Using PBE+D4 in VASP, we look for the biaxial strain in the (111) plane at which the strain normal to the plane of LaAlO3 (cubic perovskite) comes to -0.51 %, with a tolerance of 0.09 %. For this question, the available settings are -2, -1, +1 and +2 %, and we cannot compute any values in between.

The first run, at +2 %, gives -0.88 %. So far the result is too low. We know that a crystal that is stretched in a plane usually gets thinner across it. This points to +1 %, which yields -0.45 %.

The search stops here, with two runs in total, because this value matches -0.51 % closely enough. An interpolation between the runs gives about +1.14 % as the setting for exactly -0.51 %.